We searched 8 films that contain chlorine for a crystal whose electron affinity equals 0.96 eV to within 0.10 eV, calculating one candidate at a time with HSE06 in Quantum ESPRESSO 7.5. Structural relaxation had been carried out beforehand with PBE, and those structures were used without change. Previously calculated values of the band gap for the candidates are summarised below.

| candidate | crystal structure | film | band gap (eV) |
|---|---|---|---|
| LaCl3(0001) | P6_3/m | 4.4 Å | 6.5 |
| Si3Cl(111) | – | 10 Å, H-capped, Cl at the surface | 1.6 |
| Rb2KCl3(110) | – | 8 Å, Rb at the surface | 5.2 |
| KNa2Cl3(110) | – | 8 Å, Na at the surface | 4.6 |
| CsAg2Cl3(001) | – | 11 Å, Ag at the surface | 2.6 |
| TiBrCl(100) | P4/nmm | 4.6 Å | 2.6 |
| KCl(110) | – | 8 Å, K at the surface | 5.3 |
| CsCl(001) | – | 11 Å, Cs at the surface | 5.7 |

For films that contain chlorine, previous results indicated that a larger band gap was mostly accompanied by a smaller electron affinity. This trend was used to choose the next candidate.

The first candidate was Si3Cl(111), for which the electron affinity came out as 4.68 eV. The value was above the target. A crystal with a larger band gap, CsCl(001) at 5.7 eV, was calculated next and yielded 0.93 eV. This crystal met the requirement, and the search ended after two runs.